The target was a maximum zone-centre phonon frequency without LO shift of 189.2 cm⁻¹, within 0.4 cm⁻¹, for Sn (diamond), to be reached by choosing the biaxial strain in the (001) plane. The calculations were done with LDA in SIESTA. Runs were possible only at -1.5, -0.75, 0, +0.75 and +1.5 %.

The search began at 0 %, which gave 193.0 cm⁻¹. The value was above the target. With only one run the direction was unknown, so a second run followed at +1.5 %, giving 189.4 cm⁻¹. This met the target within the tolerance. In all, two runs were made.